This search looks through 12 cadmium-doped crystals for a substitution energy of 1.23 eV, within 0.30 eV. I ran r2SCAN+rVV10 calculations in the unnamed code for one candidate after another. I start from the distance to the site's neighbours of the candidates, which earlier calculations have already determined. The values are listed below.

| candidate | crystal structure | defect | mean distance to neighbours (Å) |
|---|---|---|---|
| Zn2GaNO2 | Cmc2_1 | Cd-doped, cell of 36 atoms | 2.157 |
| Mg3Zn2O5 | I4/mmm | Cd-doped, cell of 50 atoms | 2.241 |
| TiAg | P4/nmm | Cd-doped, cell of 32 atoms | 2.924 |
| Mg2AlAgTe4 | I-42m | Cd-doped, cell of 40 atoms | 2.802 |
| Fe | fcc | Cd-doped, cell of 27 atoms | 2.620 |
| AlGa5N6 | P3m1 | Cd-doped, cell of 48 atoms | 2.143 |
| AlAgO2 | Pna2_1 | Cd-doped, cell of 32 atoms | 2.148 |
| Cu3PSe4 | Pmn2_1 | Cd-doped, cell of 32 atoms | 2.646 |
| PbTiO3 | P4mm | Cd-doped, cell of 40 atoms | 2.198 |
| InSe | R3m | Cd-doped, cell of 28 atoms | 2.683 |
| AlIn3N4 | P-43m | Cd-doped, cell of 32 atoms | 2.236 |
| AlNi7 | Fm-3m | Cd-doped, cell of 32 atoms | 2.545 |

Earlier results for cadmium-doped crystals link the two properties: a larger distance to the site's neighbours mostly means a lower substitution energy. I pick the candidate accordingly.

Starting candidate: Cd-doped AlNi7, result 2.41 eV. The result is above the target. Next came Cd-doped Cu3PSe4, with a larger distance to the site's neighbours of 2.646 Å, which gave 0.18 eV. From a straight line through the last two results, the target lies at a distance to the site's neighbours of about 2.598 Å. The run for Cd-doped Fe, the nearest remaining candidate at 2.620 Å, gave 1.10 eV. With this result inside the tolerance, I have found the crystal, after three runs.